**Locating a crystal with a given shear modulus among crystals that contain boron**

We have 10 crystals that contain boron and want one with a shear modulus of 376.55 GPa, give or take 3.00 GPa. The shear modulus is obtained from PET-MAD-S 1.6 calculations in UPET, for one candidate after another.

From earlier calculations, the candidates have these values of formation energy:

```
candidate     structure  formation energy (eV/atom)
AlGaIn2B2As6         Cm                      -0.165
AlB3AsP3           P3m1                      -0.243
In2BSb2As          Imm2                       0.098
InB2Sb2As         I-4m2                       0.234
InBSb2              R3m                       0.334
BN             wurtzite                      -1.338
AlIn2B3As6           Cm                      -0.022
TiNbB              P3m1                      -0.320
GaAgB4C4           P2/m                       0.131
AlB3P2N2           Amm2                      -0.241
```

We choose with a rule drawn from earlier results for crystals that contain boron: a higher formation energy mostly means a lower shear modulus.

We start with AlIn2B3As6, whose shear modulus comes out as 51.07 GPa. To bring the value up, we pick BN, whose formation energy of -1.338 eV/atom is lower. This yields 375.98 GPa. The search is therefore over: this crystal meets the requirement.